Identification of a crystal with a prescribed Debye temperature among crystals that contain silicon

Which of 11 crystals that contain silicon has a Debye temperature of 592.5 K, to within 20.0 K, is determined by calculating one candidate after another with GFN1-xTB in tblite. For all candidates, the mean atomic mass is available beforehand. The values are listed below.

```
candidate	mean atomic mass (u)
SiC (I2_12_12_1)	20
Si2Ge2Sn (Cm)	64
Si3Ge5Sn2 (Imm2)	68
Si4SnC5 (I-4)	29
Si4Ge5Pb (I-4m2)	68
Si21Ge2Sn (Cmm2)	36
Si7GeSnC7 (P3m1)	30
Si5Ge4Sn3 (P3m1)	66
Si9GeSn6 (R3m)	65
ZrSi5N8 (F-43m)	25
TaSi4C5 (Cm)	35
```

The choice of the next candidate was guided by earlier results for crystals that contain silicon, according to which the Debye temperature mostly falls as the mean atomic mass rises. The search is started with Si7GeSnC7, which gives 698.1 K. As the value exceeds the target, a candidate with a higher mean atomic mass is chosen, namely Si21Ge2Sn (36 u), which yields 415.5 K. As the value falls short of the target, a candidate with a lower mean atomic mass is chosen, namely TaSi4C5 (35 u), which yields 605.4 K. As this value lies within the tolerance of the target, the search among the crystals was concluded with this candidate.